We look for the biaxial strain in the (0001) plane at which the volume per atom of Ni3Ir3Si2Ge (P-6) equals 12.62 Å³, allowing a tolerance of 0.01 Å³. The answer comes from calculations with PBE in CP2K 2026.2. Calculations are available only at the following settings: -2.25, -1.5, -0.75 and 0 %.

Run one is made at -0.75 %. It gives 12.78 Å³. Because stretching a crystal usually gives it more volume, a result that is too high tells us which side to search on. The next run uses -2.25 % and gives 12.62 Å³. The value is within the tolerance, which completes the search after two runs.